**Screening crystals that contain silver by formation energy**

Which of 9 crystals that contain silver has a formation energy of 0.120 eV/atom, within 0.020 eV/atom? We calculate the formation energy for one candidate at a time, with PBEsol in ABINIT.

Earlier calculations give the mean nearest-neighbour distance of each candidate:

| candidate | mean nearest-neighbour distance (Å) |
|---|---|
| Ag2Se (I4/mmm) | 2.73 |
| GaAgTe2 (I-42d) | 2.67 |
| ScAgO2 (R-3m) | 2.06 |
| Al2CuAg (Heusler) | 2.67 |
| Ag2Te (P2_1/c) | 2.83 |
| AgSn2 (I4/mmm) | 3.02 |
| Ta2Ag (Fmmm) | 2.79 |
| Ag2S (antifluorite) | 2.64 |
| TiAg4Se2S2 (Fmm2) | 2.43 |

Earlier results show a rule for crystals that contain silver: if the mean nearest-neighbour distance is larger, the formation energy is mostly higher too. The choice follows this rule.

First comes GaAgTe2: −0.217 eV/atom. Since the value is too low, the next candidate has a larger mean nearest-neighbour distance: Ta2Ag with 2.79 Å, giving 0.119 eV/atom. That matches 0.120 eV/atom closely enough, and we have found our crystal.